## Which of the crystals that contain aluminium has the effective electron mass I am after

I want to find which of 11 crystals that contain aluminium has an effective electron mass of 0.59 mₑ, within 0.08 mₑ. I calculate the effective electron mass for one candidate at a time with PBEsol in the unnamed code.

From earlier calculations I already have the band gap of each candidate:

| candidate | band gap (eV) |
|---|---|
| AlInS3 (R32) | 1.5 |
| La2LuAlO6 (Pm) | 3.3 |
| Li2Al2Te3Se (C2) | 2.3 |
| AlIn4As2P3 (R3m) | 0.3 |
| AlGa2N3 (Imm2) | 2.4 |
| Al2CuAuS4 (I-4) | 1.2 |
| Al2GaN3 (P6_3mc) | 3.1 |
| Y2ScAlO6 (R3) | 4.4 |
| AlIn3S6 (R3) | 0.9 |
| ZrTiAl4O10 (Amm2) | 3.2 |
| K2NaAlF6 (Fm-3m) | 7.0 |

I go by a trend among crystals that contain aluminium: a larger band gap usually comes with a larger effective electron mass.

For AlInS3, the first candidate, the result is 0.14 mₑ. To bring the value up I chose AlGa2N3, whose band gap of 2.4 eV is larger. Its result is 0.21 mₑ. The result is below the target, so I picked Al2GaN3, with a larger band gap of 3.1 eV. Result: 0.26 mₑ. That is too low, so next is a crystal with a larger band gap: La2LuAlO6, at 3.3 eV. It gives 0.56 mₑ. La2LuAlO6 meets the target with 0.56 mₑ, after four runs.